Goal for MgGeN2 (P2_1/c): find the biaxial strain in the (010) plane that gives a density of 4.241 g/cm³, to within 0.008 g/cm³. Runs are done in UPET at the PET-OMAD-S level. The available settings are -2, -1, 0, +1 and +2 %, and no others can be run.

Beginning with 0 %, the value comes out at 4.177 g/cm³. So far the value is too low. Known from physics: stretching a crystal usually lowers its density. Next run uses -1 % and gives 4.218 g/cm³. Straight-line estimate: -1.6 %. The run at -2 %, nearest to it, yields 4.256 g/cm³. Search ends without a match. -2 % and -1 % are adjacent settings, and 4.241 g/cm³ falls between their results. Neither is within the tolerance. The nearer one is -2 %, with 4.256 g/cm³. Linear interpolation puts the target at about -1.6 %.

All runs described above are listed below in the order they were made.

| strain (%) | density (g/cm³) |
|---|---|
| 0 | 4.177 |
| -1 | 4.218 |
| -2 | 4.256 |